The search is for one of 11 crystals of four elements with a formation energy of −2.5603 eV/atom, give or take 0.1000 eV/atom. Each candidate is calculated in turn with r2SCAN in VASP 6.6.1. The mean nearest-neighbour distance of every candidate is known from previous calculations. Here they are:

| candidate | mean nearest-neighbour distance (Å) |
|---|---|
| CoNi2Pt3Si3 (I-4m2) | 2.40 |
| InB2SbP2 (P3m1) | 2.17 |
| BaZrGa2O6 (P4/mmm) | 2.06 |
| Al4GaAsP4 (R3m) | 2.37 |
| TiTaNbAl9 (Cm) | 2.70 |
| InCuAu2Sn4 (P2/m) | 2.72 |
| Ti2NbWO8 (C222) | 1.97 |
| AlGaAu2Se4 (I-4) | 2.46 |
| PdPtSiGe (Pc) | 2.45 |
| NaLaTi2O6 (I-42m) | 2.06 |
| Y2Sc3In3N8 (Pm) | 2.30 |

The choice is guided by a pattern seen earlier in crystals of four elements. Those whose mean nearest-neighbour distance is larger mostly have a higher formation energy.

1. First up is Al4GaAsP4, and its formation energy is −0.6724 eV/atom.
2. That is too high, so the next pick has a smaller mean nearest-neighbour distance: BaZrGa2O6, at 2.06 Å. It gives −2.4977 eV/atom.

So this is the crystal we set out to find, and it took two runs to get there.